Target: a change in volume per atom of 1.01 %, within 0.20 %. Candidates: 10 chlorine-doped crystals. Method: PBEsol in VASP, one calculation per candidate.

From previous calculations, the distance to the site's neighbours of every candidate is known. The table lists them.

| candidate | crystal structure | defect | mean distance to neighbours (Å) |
|---|---|---|---|
| NbW2CN2 | P-6m2 | Cl-doped, cell of 24 atoms | 2.3275 |
| Al3GaO6 | R3 | Cl-doped, cell of 40 atoms | 2.2723 |
| Mg2ZnCdS4 | R3m | Cl-doped, cell of 32 atoms | 2.7203 |
| Cd4Te3Se | Pmm2 | Cl-doped, cell of 32 atoms | 2.8215 |
| ZnSiO3 | Imm2 | Cl-doped, cell of 30 atoms | 2.1206 |
| Cd3Te2Se | P3m1 | Cl-doped, cell of 36 atoms | 2.8366 |
| MgCr5Se8 | F-43m | Cl-doped, cell of 28 atoms | 2.5372 |
| Zn2Hg2SeS3 | P3m1 | Cl-doped, cell of 32 atoms | 2.8345 |
| Ba3Zr2O7 | I4/mmm | Cl-doped, cell of 24 atoms | 2.4363 |
| Hf2TiCN2 | P3m1 | Cl-doped, cell of 24 atoms | 2.4292 |

The choice is guided by a trend seen earlier for chlorine-doped crystals: those with a larger distance to the site's neighbours tend to have a smaller change in volume per atom.

1. Candidate one is Cl-doped Al3GaO6, and it gives 4.92 %.
2. Too high, so the next pick has a larger distance to the site's neighbours. That is Cl-doped Mg2ZnCdS4, at 2.7203 Å, and it comes out at 1.32 %.
3. Using a linear estimate, a distance to the site's neighbours of about 2.7589 Å should hit the target. The best match left is Cl-doped Cd4Te3Se, with 2.8215 Å, and its result is 1.41 %.
4. Against the rule of thumb, Cl-doped Cd4Te3Se took the result further from the target. Clearly distance to the site's neighbours is not the whole story, and we continue. The next candidate, Cl-doped Cd3Te2Se, has a larger distance to the site's neighbours of 2.8366 Å, chosen because the last result was too high. Its result is 1.02 %.

That is a match, which ends the search after four runs.